Locating the biaxial strain in the (0001) plane at which GaAlN2 (P3m1) attains a target density

Calculations with RPBE, performed in VASP 6.6.1, are used to determine the biaxial strain in the (0001) plane at which the density of GaAlN2 (P3m1) equals 4.462 g/cm³ to within 0.020 g/cm³. Calculations are available only at the following settings: -2.4, -1.2, 0, +1.2 and +2.4 %.

The initial setting is 0 %. This gives 4.537 g/cm³. So far the value is too high. It is known that stretching a crystal usually lowers its density. The search therefore moves to +2.4 %, and the result is 4.375 g/cm³. Drawing a straight line through the two most recent points, one expects the target at roughly +1.1 %. The run at +1.2 %, the nearest available setting, gives 4.454 g/cm³. This value satisfies the tolerance, and the search therefore ends.